**Finding the pressure that gives K2LuAgCl6 (Fm-3m) a chosen minimum direct gap**

For K2LuAgCl6 (Fm-3m), we want the pressure that gives a minimum direct gap of 4.08 eV within 0.02 eV. Calculations with PBE+D3 in CP2K settle this. Keep in mind that runs can be done only at 0, 1, 2 and 4 GPa.

We start at 0 GPa and obtain 3.92 eV.
An extreme setting was used first, and the result was too low. The remaining candidates all lie on one side of it. Next is 2 GPa, with a result of 4.04 eV.
The step helped but did not go far enough. At 4 GPa, further along, the result is 4.14 eV.
The target of 4.08 eV lies between the results for 2 GPa and 4 GPa, which are neighbours among the available settings. Neither is within the tolerance, so the search ends without a match. 2 GPa comes closest, at 4.04 eV, and linear interpolation puts the target near 2.8 GPa.